## Selecting one of the crystals of space group R3m by its effective hole mass

The question is which of the 11 crystals of space group R3m reaches an effective hole mass of 0.14 mₑ within 0.03 mₑ. Each candidate gets its own calculation with LDA in SIESTA. Before these calculations, all crystal structures had been relaxed with PBEsol. The candidates and their band gaps from earlier calculations are listed in the table.

| candidate | band gap (eV) |
|---|---|
| TaCu3SeS3 | 1.8 |
| BaSr2Zr2Nb2O12 | 2.0 |
| Al2AsP | 1.3 |
| AlGa4P5 | 1.4 |
| K2TeI3Cl3 | 1.7 |
| Mg4Cd3Se3S4 | 1.3 |
| ScZnInO4 | 1.9 |
| Zn2Pb3Se2S3 | 0.7 |
| Al3Ga4P7 | 1.4 |
| Si7Ge3 | 0.3 |
| Y2ScInN4 | 0.7 |

In crystals of space group R3m, band gap and effective hole mass mostly rise together, according to earlier results. So a larger band gap points to a larger effective hole mass. This guides the choice. The first calculation, for ScZnInO4, gives 0.83 mₑ. The result lies above the target. Next is Zn2Pb3Se2S3, with a smaller band gap of 0.7 eV. It gives 0.64 mₑ. The value is too high. So the next pick is Si7Ge3, whose band gap is smaller, at 0.3 eV. It gives 0.16 mₑ. This crystal meets the target of 0.14 mₑ. The search stops here.